The question is at which biaxial strain in the (100) plane the volume per atom of Si2GeSnO8 (Cmm2) reaches 9.685 Å³, within 0.020 Å³. Calculations with rigid-ion Morse in LAMMPS 22 Jul 2025 answer it. Each run must use one of the settings -1.6, -0.8, 0, +0.8 and +1.6 %.

The search starts at 0 %. The value there is 9.472 Å³.

The result up to now is too low. The relevant fact is that stretching a crystal usually gives it more volume. This points toward +1.6 %. At +1.6 % the value is 9.671 Å³. This lies within the tolerance, and the search ends.